**GaInS2 (R3m): adjusting biaxial strain in the (0001) plane to reach a set band gap**

Task: find the biaxial strain in the (0001) plane at which the band gap of GaInS2 (R3m) reaches 0.34 eV, within 0.04 eV. Calculations with LDA in GPAW answer this. Geometries were taken from PBE+D3(BJ) relaxations done before these calculations. Runs are possible only at -2, -1, 0, +1 and +2 %.

A first calculation at +1 % returns 0.52 eV. Above target. A second run at 0 % is needed to see the direction, and it gives 0.72 eV. The last two results, joined by a straight line, point to about +1.9 %. At +2 %, the closest setting, the value is 0.36 eV. That is within the tolerance of the target, so the search ends.